## Maximum zone-centre phonon frequency without LO shift of Al3AsP2 (P3m1) as a function of strain along [0001] under uniaxial stress

This search determines the strain along [0001] under uniaxial stress that gives Al3AsP2 (P3m1) a maximum zone-centre phonon frequency without LO shift of 457.1 cm⁻¹ within 0.5 cm⁻¹. Each run is a PBE calculation in the unnamed plane-wave code. The available settings are limited to -1, -0.5, 0, +0.5 and +1 %.

The initial run is at 0 %. It gives 454.6 cm⁻¹. Too low so far. To find out which way to go, a second run is made at -1 %, with the result 459.0 cm⁻¹.

A straight line through the last two runs reaches the target at about -0.57 %. The nearest available setting is -0.5 %, which gives 456.8 cm⁻¹. The value falls inside the tolerance, which ends the search.

The table lists the runs above in the sequence in which they were made.

| strain (%) | max. phonon at Γ, no LO shift (cm⁻¹) |
|---|---|
| 0 | 454.6 |
| -1 | 459.0 |
| -0.5 | 456.8 |